### Setting the lattice parameter a of V3Ge (Pm-3n) by varying the share of V replaced by Mo

Using MACE 0.3.16 with MACE-MPA-0, runs at several settings were made to find the share of V replaced by Mo at which the lattice parameter a of V3Ge (Pm-3n) is 4.718 Å, within 0.003 Å. Only the settings 0, 4.17, 8.33 and 16.67 % were available for the runs.

At 4.17 %, the first calculation gives 4.733 Å. This is too high, and one run alone does not show which way to go, so a second run was made at 8.33 %, which gives 4.747 Å. The last step went in the wrong direction, so the next run was made on the other side at 0 %, which gives 4.720 Å. That is within the tolerance, so this run concluded the search.